One candidate at a time, TPSS calculations in VASP are used to find which of 13 films with (110) faces reaches an ionisation energy of 3.463 eV, to within 0.100 eV. The calculations used structures previously relaxed with PBE.

For reference, the band gap of each candidate, known from previous calculations, is tabulated here.

| candidate | crystal structure | film | band gap (eV) |
|---|---|---|---|
| GaSb(110) | zinc blende | 8.8 Å | 0.6 |
| HgSe(110) | zinc blende | 8.9 Å | 0.7 |
| Li3As(110) | Fm-3m | 19.5 Å | 1.3 |
| SiS2(110) | I-42d | 7.6 Å | 2.5 |
| InAs(110) | zinc blende | 13.1 Å | 0.6 |
| Cs2PtBr6(110) | – | 8 Å, Br at the surface | 1.8 |
| NbN(110) | I4_1md | 6.2 Å | 0.2 |
| Li3Sb(110) | Fm-3m | 4.6 Å | 0.7 |
| SiC(110) | zinc blende | 13.9 Å, H-capped | 1.7 |
| RbAu(110) | CsCl type | 11.9 Å | 1.0 |
| AlP(110) | zinc blende | 7.8 Å | 1.5 |
| SiO2(110) | C222_1 | 13.2 Å | 1.8 |
| In2Ge2O7(110) | C2/m | 16.0 Å | 1.6 |

The selection was guided by earlier results for films with (110) faces, according to which those with a larger band gap mostly have a higher ionisation energy. The search begins with SiS2(110), which gives 6.849 eV. Too high. Next is RbAu(110), whose band gap is smaller (1.0 eV). Result: 3.479 eV. With this result the search ends, since this crystal is the one being looked for.